At which pressure does the maximum atomic spin moment of MnBi (NiAs type) reach 3.407 μB, within 0.010 μB? PBEsol calculations in FLEUR answer this. Runs can be done only at 0, 1.5, 3, 4.5 and 6 GPa.

The first run, at 0 GPa, gives 3.438 μB. The first run used an end setting of the range and its result was too high, so only settings on one side remain. The next is 1.5 GPa, which gives 3.380 μB. No setting reaches the target 3.407 μB within the tolerance. The target lies between the results for the neighbouring settings 0 GPa and 1.5 GPa, and the closer one is 1.5 GPa with 3.380 μB. Linear interpolation puts the target at about 0.8 GPa.